The question was at which pressure the lattice parameter c of V2S5 (Cmmm) comes to 4.393 Å, within 0.001 Å. We answered it with MACE-MPA-0 calculations in MACE. Only the settings 0, 0.5, 1 and 1.5 GPa can be computed.

The initial run at 0 GPa resulted in 4.416 Å. So far the result is too high. It is known that pressure usually shortens the lattice parameters. The search therefore moves to 1 GPa. There the value is 4.401 Å.

From the last two runs, a linear estimate puts the target at about 1.53 GPa. The run at the nearest setting, 1.5 GPa, yielded 4.393 Å. This meets the tolerance. In total, the search required three runs.

All runs are collected in the following table in chronological order.

```
pressure (GPa)  c (Å)
0               4.416
1               4.401
1.5             4.393
```